In this protocol the strain along [100] under uniaxial stress is varied until the transverse strain of B3AsP2 (I-4m2), calculated with LDA in Quantum ESPRESSO 7.5, matches −0.062 % within 0.010 %. Only the settings -1, -0.5, +0.5 and +1 % are admissible in the runs, which means that the search proceeds over these values alone.

A first calculation at −0.5 % gives a value of 0.066 %.

As the current result is too high and a crystal that is stretched in one direction usually shrinks across it, the search continues on the side this indicates, with +0.5 %. That run gives −0.066 %. That is close enough to the target, so the search stops at this point, having taken two runs.